For ReMo2S6 (P3m1), the pressure is varied until the density reaches 6.141 g/cm³ within 0.010 g/cm³. Each run is a PBE+D3(BJ) calculation in VASP. At present, the runs are limited to 0, 1, 1.5 and 2 GPa.

At 1.5 GPa, the starting run gives 6.319 g/cm³. It is known that pressure raises the density. With the current value too high, the next setting is 0 GPa, and it gives 6.140 g/cm³.

That result is close enough to 6.141 g/cm³, and the search stops after two runs. For exactly 6.141 g/cm³, interpolation between the runs gives a setting of about 0.008 GPa.